# Solution: choosing the share of Cl replaced by Br that gives BeCl2 (Ibam) its wanted mean nearest-neighbour distance

Problem: at which share of Cl replaced by Br does the mean nearest-neighbour distance of BeCl2 (Ibam) reach 2.0290 Å, within 0.0080 Å? Calculations with rev-vdW-DF2 in VASP 6.6.1 answer this. Runs can be done only at 0, 25, 50, 75 and 100 %.

Starting at 100 %, the result is 2.1983 Å. Result of the first run: too high, at an extreme setting. That leaves the settings on one side only. Next: 50 %, which gives 2.0883 Å. The straight line through the last two points meets the target near 23 %. Next, then, is 25 %, with 2.0609 Å. Not far enough yet, so the search continues past the last setting to 0 %, with 2.0337 Å. Since this lies within the tolerance of the target value, no further runs are needed.